To find a crystal with a minimum direct gap of 2.07 eV (within 0.09 eV) among 9 crystals that contain oxygen, I ran PBE calculations in GPAW 26.7.0, one candidate after another. The table below gives the formation energy for each candidate, taken from earlier calculations.

\begin{tabular}{lrr}
\hline
candidate & structure & formation energy (eV/atom) \\
\hline
Zr3HfO8 & Amm2 & -3.42 \\
YTaO4 & I4\_1md & -3.17 \\
Hf2TiO6 & Immm & -3.14 \\
Ba2ScTaO6 & P4/mmm & -3.11 \\
Hf3TiO8 & C222 & -3.34 \\
SiPbO4 & I4\_1md & -1.49 \\
Mg2ZrHfO6 & I4/m & -2.78 \\
SrSc2HfO6 & P4/mmm & -2.83 \\
Hf2TiGeO8 & P-42m & -2.86 \\
\hline
\end{tabular}

I chose candidates with one trend in mind: in earlier results for crystals that contain oxygen, those with a higher formation energy tend to have a smaller minimum direct gap.

The first candidate was Hf3TiO8, with a minimum direct gap of 2.99 eV. Too high, so I moved to a crystal with a higher formation energy, namely Hf2TiGeO8 (-2.86 eV/atom), which gave 2.87 eV. Since the result is above the target, I picked Mg2ZrHfO6, whose formation energy is higher, at -2.78 eV/atom. It came out at 2.07 eV. This crystal fits the target, so no further candidates needed checking.